## Selecting crystals of two elements by Drude plasma energy

For 14 crystals of two elements, the question is which one has a Drude plasma energy of 8.0 eV within 0.1 eV. Runs use optB88-vdW with VASP, one crystal at a time.

For each candidate, the Fermi velocity is known from earlier calculations:

\begin{tabular}{lrr}
\hline
candidate & structure & mean Fermi velocity (×10⁵ m/s) \\
\hline
ZrMo & CsCl type & 4.468 \\
WMo & CsCl type & 6.330 \\
MgAu & CsCl type & 13.443 \\
TaMo & CsCl type & 7.954 \\
NbRh & P4/mmm & 5.990 \\
NbIr & P4/mmm & 6.169 \\
MgAg & CsCl type & 12.900 \\
TiAl & P4/mmm & 3.638 \\
TiN & rock salt & 6.846 \\
NbMo & CsCl type & 8.366 \\
Cu2Ir & CdI2 type & 4.088 \\
ZrN & rock salt & 9.916 \\
Cu2Rh & CdI2 type & 3.593 \\
AlRu & CsCl type & 5.389 \\
\hline
\end{tabular}

Within crystals of two elements, earlier data link a higher Fermi velocity with a higher Drude plasma energy in most cases. This guides the choice, and the rule is not applied beyond crystals of two elements.

The search begins with Cu2Rh, whose Drude plasma energy comes out at 6.6 eV. This is too low, so a crystal with a higher Fermi velocity is next: TaMo, with 7.954 ×10⁵ m/s. It gives 8.0 eV. With this result the crystal meets the target of 8.0 eV, after two runs in all.